# A crystal with a given formation energy among crystals that contain caesium

Which of 11 crystals that contain caesium has a formation energy of -1.659 eV/atom, within 0.070 eV/atom? The formation energy is calculated with r2SCAN in GPAW, one candidate at a time. The mean atomic mass of each candidate is already known and is listed below.

```
candidate,mean atomic mass (u)
Cs2AgAuBr6 (I4/mmm),105.0
Cs2InAuI6 (P4/mmm),133.9
CsRb3Au7Sn2 (R3m),154.3
CsRbSnI5Br (Imm2),116.8
CsCaIBr2 (P4/mmm),91.9
CsSnF3 (cubic perovskite),61.7
Cs3AuSe (P6_3/mmc),134.9
CsGeF3 (R3c),52.5
Cs2TaBr6 (Fm-3m),102.9
CsCrCl3 (C2/m),58.3
Cs3As2I9 (P-3m1),120.8
```

The choice of candidate rests on a trend from earlier results for crystals that contain caesium. Those with a higher mean atomic mass mostly show a higher formation energy. The first candidate is Cs2InAuI6, with a formation energy of -1.114 eV/atom. Above the target: the next choice is Cs2AgAuBr6, with a lower mean atomic mass of 105.0 u, giving -1.197 eV/atom. Too high, so we move to a lower mean atomic mass. For CsCaIBr2, with 91.9 u, the result is -2.241 eV/atom. Linear estimate for the mean atomic mass: about 99.2 u. The nearest remaining candidate, Cs2TaBr6 at 102.9 u, gives -1.671 eV/atom. The match is within the tolerance, so the search over crystals is complete.